Using PBEsol in ABINIT 10.8.3, we look for the strain along [001] under uniaxial stress that brings the mean nearest-neighbour distance of GaSb (zinc blende) to 2.6412 Å, within 0.0005 Å. The set of possible runs is fixed: -3, -2, -1 and 0 %.

The search begins with a run at 0 %, giving 2.6478 Å.

As stretching a crystal usually moves its atoms apart, and the result so far is too high, -1 % is tried next. It yields 2.6450 Å.

On a straight line through the two most recent points, the target would be met at about -2.4 %. The closest available setting, -2 %, gives 2.6423 Å.

That was a move in the right direction, though not far enough, so we go on to -3 %, which gives 2.6397 Å.

Between the neighbouring settings -3 % and -2 % the result crosses 2.6412 Å, but neither run is within the tolerance, so no available setting will do. The closest result is 2.6423 Å, from -2 %. A linear estimate places the target at about -2.4 %.